# Mean nearest-neighbour distance as a criterion for choosing among crystals that contain oxygen

Among 11 crystals that contain oxygen, one is sought whose mean nearest-neighbour distance equals 2.07 Å to within 0.02 Å. Candidates are calculated in turn with LDA, using VASP 6.6.1.

Each candidate is listed below with its mean atomic mass, a quantity already known:

| candidate | mean atomic mass (u) |
|---|---|
| NaWO2 (R-3m) | 60 |
| TaSO (Pmn2_1) | 76 |
| MgSiO3 (Pbcn) | 20 |
| NbAlPb2O6 (P4/mmm) | 63 |
| CoNi2O3 (Immm) | 37 |
| Sc2AlBiO6 (R3) | 42 |
| La2LuNbO7 (Ama2) | 60 |
| NaCaHfNbO6 (F-43m) | 43 |
| MgZnO2 (P4/mmm) | 30 |
| SiGeN2O (Cc) | 29 |
| Sc3GaO6 (R32) | 30 |

Among crystals that contain oxygen, a higher mean atomic mass has generally gone together with a larger mean nearest-neighbour distance in earlier results, and the search makes use of this.

The first candidate is TaSO, for which the mean nearest-neighbour distance comes out as 2.10 Å.

This is too high, so a crystal with a lower mean atomic mass is taken next: NbAlPb2O6, whose mean atomic mass is 63 u. It gives 2.06 Å.

This value agrees with the target of 2.07 Å within the tolerance, so this crystal is the one sought.